**Finding the biaxial strain in the (010) plane that gives TiTaWMo (Cmm2) a chosen mean nearest-neighbour distance**

For TiTaWMo (Cmm2), we searched for the biaxial strain in the (010) plane at which the mean nearest-neighbour distance equals 2.63 Å to within 0.01 Å, using LDA as implemented in VASP. Runs could be performed only at -1.6, -0.8, 0, +0.8 and +1.6 %.

We started at 0 %, which gives 2.68 Å. At this point the value is too high. It is known that stretching a crystal usually moves its atoms apart. Following this, we chose -1.6 %, which gives 2.63 Å. This is within the tolerance of the target, and the search ends here.